Calculations with PET-OMat-S in UPET 0.3.1 are used to find at which biaxial strain in the (0001) plane the volume per atom of ZrHfNbN3 (P-3m1) comes to 11.67 Å³, within 0.04 Å³. The available settings are -3, -1.5, 0, +1.5 and +3 %. No other settings can be run.

We start at 0 %. The result is 11.60 Å³. The last result is too low, and stretching a crystal usually gives it more volume. The next setting is +3 %. It yields 11.96 Å³. Next is +1.5 %, which lies between 0 % and +3 %, where the target is bracketed. It gives 11.78 Å³. The results for 0 % and +1.5 % lie on either side of 11.67 Å³. The two settings are neighbours, and both results miss the tolerance. 0 % is the closest, with 11.60 Å³. A straight line between the results reaches the target at roughly +0.6 %.